## TiS (NiAs type): locating a target mean nearest-neighbour distance as a function of shear strain between [11-20] and [1-100]

The shear strain between [11-20] and [1-100] required for the mean nearest-neighbour distance of TiS (NiAs type) to reach 2.466 Å, within a tolerance of 0.001 Å, is located by a series of r2SCAN runs in VASP 6.6.1. No settings other than 0, +1.5, +3 and +4.5 % were available for the calculations.

The search is started at 0 %, where 2.478 Å is obtained. The value from the first run at an extreme setting was found to be too high, which left settings on one side only. +1.5 % was taken next and gave 2.474 Å. A linear estimate from the last two runs places the target near +4.5 %, so the closest available setting, +4.5 %, is used next and yields 2.466 Å. The target of 2.466 Å is thus met within the tolerance, and no further runs were required.